The question is which biaxial strain in the (100) plane brings the density of PdPt3Si4 (Pm) to 10.83 g/cm³, within 0.02 g/cm³. It is answered with PBEsol in VASP. The data set covers 0, +1.2, +2.4 and +3.6 % and no other settings.

Run 1 is at 0 %. The result is 11.27 g/cm³.

The current value is too high. The next setting is +2.4 %, because stretching a crystal usually lowers its density. The result is 10.98 g/cm³.

Drawing a straight line through the last two results puts the target near +3.6 %. The closest setting we can use is +3.6 %. The result is 10.84 g/cm³.

The result is within the tolerance, so no further run is needed.